## Search over biaxial strain in the (0001) plane for the in-plane stress of MgGaInO4 (R3m)

Target: an in-plane stress of 3.9 GPa for MgGaInO4 (R3m), to within 0.8 GPa. Variable: biaxial strain in the (0001) plane. Calculations: PET-OMat-S, UPET 0.3.1. Calculations are available only at -3, -1.5, +1.5 and +3 %.

An initial calculation at -1.5 % gives -4.0 GPa.

It is known that more stretching needs more tensile stress. As the value so far is too low, the search continued with +3 %. The result was 6.7 GPa.

The straight line through the previous two results meets the target at roughly +1.8 %, so the next run is at +1.5 %, the closest setting available. It gives 3.6 GPa.

The deviation from the target 3.9 GPa is within the tolerance, so the search stops here.

The table below gives every run in chronological order.

| strain (%) | in-plane stress (GPa) |
|---|---|
| -1.5 | -4.0 |
| 3 | 6.7 |
| 1.5 | 3.6 |